**Searching crystals that contain boron for a chosen mean nearest-neighbour distance**

Calculations with BLYP in SIESTA are used to find which of 12 crystals that contain boron has a mean nearest-neighbour distance of 1.74 Å. Candidates are taken one by one, and a deviation of up to 0.03 Å is accepted.

The mean atomic mass of every candidate is known beforehand:

| candidate | structure | mean atomic mass (u) |
|---|---|---|
| Sc3InB | Pm-3m | 52.10 |
| Ca3LiMgB3N6 | R-3m | 19.14 |
| Sc2BN3 | P6_3mc | 23.79 |
| HfB2 | P6/mmm | 66.70 |
| AlB2PN2 | P3m1 | 17.93 |
| Al2BN3 | P6_3mc | 17.80 |
| TiB2 | P6/mmm | 23.16 |
| B3PN2 | Imm2 | 15.24 |
| B6As | R-3m | 19.97 |
| Sc3SnB | Pm-3m | 52.88 |
| ZrB2 | P6/mmm | 37.61 |
| VB2 | P6/mmm | 24.19 |

For crystals that contain boron, earlier results show that the mean nearest-neighbour distance is mostly larger where the mean atomic mass is higher. This helps in choosing which candidate to try. The first calculation, for Sc2BN3, gives 1.86 Å. Since the value is too high, AlB2PN2 is chosen next for its lower mean atomic mass, 17.93 u. It gives 1.68 Å. By a linear estimate from the last two results, the target lies near a mean atomic mass of 19.88 u. The closest candidate left is B6As (19.97 u). It gives 1.82 Å. The value lies above the target, so the next candidate needs a lower mean atomic mass. Ca3LiMgB3N6, with 19.14 u, gives 1.75 Å. This crystal meets the target, which ends the search after four runs.